Among 9 crystals that contain ruthenium, one with a density of 10.67 g/cm³ within 0.30 g/cm³ is sought. LDA calculations in ABINIT 10.8.3, one candidate at a time.

Each candidate with its mean atomic mass, known beforehand:

```
candidate	structure	mean atomic mass (u)
BaRuO3	cubic perovskite	57.3
RuAs2	Pnnm	83.6
IrRu	WC type	146.6
RuB2	Pmmn	40.9
TaRu	P4/mmm	141.0
NbRu	Cmmm	97.0
Al2Ru	I4/mmm	51.7
NbRu	CsCl type	97.0
NbRu3	P-6m2	99.0
```

For crystals that contain ruthenium, earlier results link a higher mean atomic mass mostly to a higher density. The choice of candidates follows this.

RuAs2 first. Its density comes out as 8.55 g/cm³.

Since the target is undershot, the next candidate is NbRu3, whose mean atomic mass is higher at 99.0 u, and it returns 11.69 g/cm³.

The value is above the target, so the next candidate has a lower mean atomic mass. This is NbRu (Cmmm) (97.0 u), which gives 10.65 g/cm³.

Match found after three runs: this crystal meets 10.67 g/cm³ within tolerance.